At what shear strain between [110] and [001] does the minimum direct gap of BN (zinc blende) reach 10.526 eV, within 0.020 eV? Calculations with HSE06 in the unnamed plane-wave code answer the question. The calculations could be run only at 0, +0.75, +1.5 and +2.25 %.

The search begins at 0 %, which gives 10.649 eV. The first result, from an end of the range, was too high. All remaining settings lie on one side of it. The next choice is +1.5 %. That run returns 10.379 eV. Following a straight line through the last two points leads to about +0.68 %. The nearest setting on offer is +0.75 %, and it yields 10.520 eV. That is within the tolerance, so the search ends here.